### A Debye temperature to order: picking from crystals that contain calcium

To find which of 11 crystals that contain calcium reaches a Debye temperature of 351.9 K, to within 10.0 K, the candidates go through PET-OMAD-S calculations in UPET one at a time. We already have the mean atomic mass of each crystal, as listed here.

\begin{tabular}{lr}
\hline
candidate & mean atomic mass (u) \\
\hline
Ca2SeS (P4/mmm) & 47.8 \\
CaGe2 (R-3m) & 61.8 \\
Ca3Tl2Cd (P-3m1) & 106.9 \\
CaMgSi (P4/nmm) & 30.8 \\
Na2CaYCuS4 (P-42m) & 40.8 \\
CaBr2 (Pnnm) & 66.6 \\
SrCa (P4/mmm) & 63.8 \\
Ca2Si (Pnma) & 36.1 \\
Ca2MgC3N6 (C2/m) & 18.7 \\
CaIr2 (cubic Laves) & 141.5 \\
CaRh2P2 (I4/mmm) & 61.6 \\
\hline
\end{tabular}

Among crystals that contain calcium, a higher mean atomic mass has mostly gone with a lower Debye temperature in earlier results, and the search uses this to pick candidates.

For CaBr2, the first candidate, the result is 178.2 K. Since the result is too low, the search turns to Ca2MgC3N6, whose mean atomic mass is lower at 18.7 u. Its result is 439.2 K. A straight-line estimate from the last two runs calls for a mean atomic mass of around 34.7 u. Next comes Ca2Si, the nearest remaining candidate at 36.1 u, which gives 354.1 K. That matches the target of 351.9 K within the tolerance, so the search ends with this crystal.